# Selection of a crystal with a specified volume per atom from crystals of space group Cmcm

The question addressed was which of 14 crystals of space group Cmcm attains a volume per atom of 12.9 Å³, within 0.4 Å³. The volume per atom was calculated successively for single candidates, using PBE+U with VASP.

The mean atomic mass, already known for each candidate, is listed in the following table.

```
candidate    mean atomic mass (u)
Co2SbAsO6                      41
Ba4CrAuO6                      75
MnCr2O5                        30
K3FeNiO4                       33
BaNa2V2O7                      33
EuGa3Ni2                       80
MnAg6O5                        65
GdY2Ge4                        89
LiNiGeO4                       29
GdFe2BC                        58
Eu2LuRh2Si3                    96
BaCr2Al2O7                     34
Cs2VF5                         51
MnIn3Ni2O9                     44
```

The selection is guided by earlier results for crystals of space group Cmcm, in which a higher mean atomic mass mostly went with a larger volume per atom. For GdY2Ge4, calculated first, the result was 22.6 Å³. The value exceeds the target. Accordingly, BaCr2Al2O7, whose mean atomic mass is lower at 34 u, was calculated next and yielded 13.1 Å³. This crystal is therefore the one that was sought, and the search is ended.